## Al2Cu (antifluorite): biaxial strain in the (001) plane required for a target mean nearest-neighbour distance

Search over the biaxial strain in the (001) plane for Al2Cu (antifluorite), target mean nearest-neighbour distance 2.453 Å, tolerance 0.002 Å. Method PBEsol, program Quantum ESPRESSO. Runs can be set up at -3, -2, -1 and 0 %. Intermediate settings are not possible.

Initial setting -3 %. Result: 2.450 Å. Current value: too low. Since stretching a crystal usually moves its atoms apart, the next setting is -1 %. Result: 2.467 Å. Target bracketed by -3 % and -1 %. Run at -2 % gives 2.459 Å. -3 % and -2 % are adjacent settings. The target 2.453 Å lies between their results, but neither is within tolerance. Closest: -3 %, with 2.450 Å. Linear interpolation between the two reaches the target at about -2.7 %.